**Finding a target density among crystals of space group P6_3/mmc**

Among 12 crystals of space group P6_3/mmc, we look for one whose density is 3.61 g/cm³, to within 0.40 g/cm³. Each candidate is calculated separately with PBE, using VASP 6.6.1. For every candidate the mean atomic mass is known in advance, as listed below.

```
candidate,mean atomic mass (u)
Sn3As,107.76
ZrTa3,158.52
InSb3,120.03
SnTe3,125.38
Hf3N,137.37
Be2Se,32.33
ZnGe2N2,47.73
ZrOs3,165.48
Na2Os,78.74
AsH3,19.49
Te3Se,115.44
RhRu2,101.68
```

The choice is guided by what earlier results show for crystals of space group P6_3/mmc. Within this group, a higher mean atomic mass mostly comes with a higher density. For Te3Se, the first crystal we calculate, the density is 6.66 g/cm³. This is too high, so we turn to a crystal with a lower mean atomic mass: Na2Os, whose mean atomic mass is 78.74 u. It gives 6.99 g/cm³. Against our rule of thumb, Na2Os takes us away from the target. Other factors besides the mean atomic mass must matter, and we proceed with the search. Since the value is too high, the next candidate should have a lower mean atomic mass. We take ZnGe2N2, with 47.73 u, which gives 5.92 g/cm³. We are above the target, and a crystal with a lower mean atomic mass comes next: AsH3, at 19.49 u. Its result is 3.88 g/cm³. That matches the target of 3.61 g/cm³, so this is the crystal we wanted, and the search is complete after four runs.